At which pressure does the band gap of Sr2HfTiO6 (P4/mmm) reach 2.514 eV, within 0.006 eV? This is answered here by calculations with LDA in VASP. For reference, the available settings are 0, 4, 8 and 12 GPa, and no others.

We begin at 0 GPa, which gives 2.397 eV. Since the first run already used the outermost setting and fell short, only one side of the range is left to try. With 4 GPa, the value comes out at 2.440 eV. The last two points define a straight line that meets the target at about 10.9 GPa. At 12 GPa, the closest available setting, the value is 2.515 eV. With this, the target of 2.514 eV is reached within the tolerance, and no further runs are needed.